Which of the 11 crystals of space group Pmc2_1 has a volume per atom of 30.3 Å³? A result within 0.7 Å³ is accepted, and the volume per atom is obtained for each candidate separately from LDA calculations in CP2K 2026.2.

The mean atomic mass of each candidate is already known and is listed below.

```
candidate  mean atomic mass (u)
ZnCdTe2                   108.2
ScInN2                     46.9
Cd2SeS                     84.0
Ge2SeS                     64.1
Sb2AsI2Cl                 101.3
Si3Ge                      39.2
GaAlAs2                    61.6
Fe2SeS                     55.7
GaAlN2                     31.2
Mo2AsP                     74.4
ScGaN2                     35.7
```

Among crystals of space group Pmc2_1, a higher mean atomic mass has mostly been found to go with a larger volume per atom. The choice of candidates is guided accordingly.

A first calculation is made for GaAlN2, giving 10.7 Å³. The value lies below the target. A candidate with a higher mean atomic mass is therefore needed, and Sb2AsI2Cl, with 101.3 u, is calculated, giving 29.8 Å³. Since the target of 30.3 Å³ is met within the tolerance, this crystal is taken as the answer.